Calculations with HSEsol in VASP are used to search 11 crystals of space group P3m1 for a minimum direct gap of 0.812 eV, within 0.200 eV. One candidate is calculated at a time. Prior to these calculations, all structures were relaxed with PBEsol.

Known values of the mean atomic mass for the candidates are as follows.

| candidate | mean atomic mass (u) |
|---|---|
| AlIn3Sb4 | 107 |
| Zn3SeS2 | 57 |
| YScO3 | 36 |
| HgPb2SeS2 | 126 |
| CuInS2 | 61 |
| GaInN2 | 53 |
| AlBSbP | 48 |
| LaYO3 | 55 |
| Ga3AsP2 | 58 |
| TiSi2C3 | 23 |
| LaScO3 | 46 |

Earlier results for crystals of space group P3m1 show that those with a higher mean atomic mass mostly have a smaller minimum direct gap. This guides the choice of the next candidate. For AlBSbP, the first candidate, the calculated minimum direct gap is 1.890 eV. To lower the result, the next crystal has a higher mean atomic mass: CuInS2, at 61 u. Its calculation gives 1.553 eV. With the result too high, a candidate with a higher mean atomic mass is selected, namely AlIn3Sb4 at 107 u. It yields 0.713 eV. This is the crystal in question, and no further candidates are examined.